We asked at which biaxial strain in the (001) plane the strain normal to the plane of YZn (CsCl type) reaches 1.1 %, to within 0.2 %, and answered this with r2SCAN calculations in the unnamed code. The setting can take only the values -2, -1, +1 and +2 %, and no other values were available for the calculations.

Starting at -2 %, we obtain 2.0 %. Our value is too high. We know that a crystal that is stretched in a plane usually gets thinner across it, so the next setting to try is +1 %, and it yields -0.9 %.

A straight line through the last two runs reaches the target at about -1.1 %. The nearest available setting is -1 %, which gives 1.0 %. The result falls within the tolerance, which completes the search after three runs.

All of the runs described in this section are summarized below, in the sequence in which they were performed.

| strain (%) | normal strain (%) |
|---|---|
| -2 | 2.0 |
| 1 | -0.9 |
| -1 | 1.0 |